## Determination of the pressure that yields a prescribed mean nearest-neighbour distance in CuBiH4 (Cmmm)

For CuBiH4 (Cmmm), the pressure giving a mean nearest-neighbour distance of 1.737 Å within 0.002 Å is searched for, using optB88-vdW as implemented in SIESTA. The settings considered here are restricted to 0, 2, 4 and 8 GPa.

At 4 GPa, a value of 1.756 Å is obtained. It is known that pressure usually brings the atoms closer together. With the current value too high, the calculation was therefore repeated at 8 GPa, which yielded 1.738 Å. The result is therefore sufficiently close to the target of 1.737 Å, and no further runs were needed.